I searched 11 films with (001) faces for an ionisation energy of 4.432 eV within 0.200 eV. The ionisation energy of each candidate was computed individually with PBE in CP2K.

I list below the band gap of the candidates, as known from earlier calculations.

```
candidate     crystal structure                    film  band gap (eV)
LaLuO3(001)                Pnma                  11.6 Å          2.990
CaMoO4(001)              I4_1/a                   8.7 Å          3.200
YScAlN3(001)                  –  13 Å, Y at the surface          0.274
SiGeO4(001)              P2_1/c                   7.1 Å          2.978
SrI2(001)                  Pnma                  17.0 Å          2.862
ZnP2(001)                P2_1/c                   3.7 Å          0.883
Mg4ZnO5(001)               Immm                   7.5 Å          1.365
BaSiN2(001)                Cmce                  11.3 Å          1.938
SiGe(001)                  C2/m        10.2 Å, H-capped          1.225
Sn(001)                 diamond        10.0 Å, H-capped          0.489
Ge(001)                 diamond        18.7 Å, H-capped          0.339
```

For films with (001) faces, earlier results indicate that the ionisation energy is mostly higher where the band gap is larger. I chose the candidates accordingly. I began with CaMoO4(001), which gave 7.569 eV. To bring the value down, I chose ZnP2(001), whose band gap is smaller at 0.883 eV. Its result was 5.439 eV. The value was too high. YScAlN3(001) has a smaller band gap (0.274 eV) and gave 1.730 eV. From the last two results, a linear estimate pointed to a band gap of about 0.718 eV. Among the remaining candidates, Sn(001) was closest, with 0.489 eV, and its result was 4.900 eV. A straight line through the last two results put the target at a band gap of about 0.457 eV. Of the remaining candidates, Ge(001) came nearest (0.339 eV) and gave 4.523 eV. This crystal is the one that was sought, and the search ended after five runs.